It is to be found which of 12 sheets that contain sulfur reaches an effective hole mass of 3.2 mₑ to within 0.1 mₑ. For this, PBE calculations in CP2K are run on one candidate at a time. The structures used here had been relaxed beforehand with PBE+D3(BJ).

Below, the candidates are listed together with their minimum direct gap, known from earlier calculations.

| candidate | form | minimum direct gap (eV) |
|---|---|---|
| Mo2TeSeS2 | 2 layers | 0.934 |
| PtSnSe2S2 | 3 layers | 0.837 |
| ZrHf3Se4S4 | single layer | 0.738 |
| Hf2SnSe3S3 | 2 layers | 0.891 |
| ZrHf3Se7S | single layer | 0.532 |
| Ta2BiPS4O4 | 2 layers | 2.089 |
| WMoS4 | 2 layers | 1.677 |
| ZrHf2S6 | 2 layers | 1.215 |
| W2MoTeS5 | 2 layers | 1.184 |
| W2Se3S | 2 layers | 1.407 |
| HfPt2S6 | 2 layers | 1.319 |
| W2SeS3 | single layer | 1.858 |

Among sheets that contain sulfur, a larger minimum direct gap has mostly been found together with a larger effective hole mass in earlier results. The choice of the next candidate is guided by this.

A first calculation was made for W2Se3S, giving 1.1 mₑ.

Since the result was too low, Ta2BiPS4O4 was chosen next for its larger minimum direct gap of 2.089 eV. A value of 3.2 mₑ was obtained.

This crystal is therefore taken to be the one sought, and the search is concluded after two runs.